### Determination of the strain along [100] under uniaxial stress that gives BaHfGe2Cl (Cc) a specified uniaxial stress

Calculations with PBEsol in GPAW 26.7.0 are used to find the strain along [100] under uniaxial stress at which the uniaxial stress of BaHfGe2Cl (Cc) comes to -1.21 GPa, to within 0.10 GPa. Calculations are available only at -2.4, -1.2, +1.2 and +2.4 %.

At +2.4 %, the starting point, the calculation gives 1.23 GPa. The value obtained so far is too high. Since more stretching needs more tensile stress, the next setting is -1.2 %, which gives -0.64 GPa.

On a linear estimate from the last two points, the target would be met at about -2.3 %. A run at -2.4 %, the nearest setting available, gives -1.23 GPa. With this result inside the tolerance, the search is complete after three runs.